## Density of states near the Fermi level of Ag2Au (C2/c) as a function of share of Ag replaced by Pt

We asked at which share of Ag replaced by Pt the density of states near the Fermi level of Ag2Au (C2/c) reaches 1.22 states/eV per atom, to within 0.05 states/eV per atom, and answered this with optB88-vdW calculations in VASP 6.6.1. We did not relax the structures again. They had already been relaxed with r2SCAN. The setting can take only the values 0, 25, 50, 75 and 100 %, and no other values were available for the calculations.

A first run at 25 % gives 0.31 states/eV per atom.

This is too low, and a single run does not show in which direction to move, so a second run was made at 0 %. It gives 0.26 states/eV per atom.

The change was in the wrong direction, so we tried 50 %, on the opposite side. This gives 0.48 states/eV per atom.

The last step went in the right direction but not far enough, so the next run goes further, to 75 %. It gives 0.78 states/eV per atom.

This moved toward the target but fell short of it. Going further, to 100 %, gives 1.20 states/eV per atom.

This is within the tolerance of the target, and the search ends here.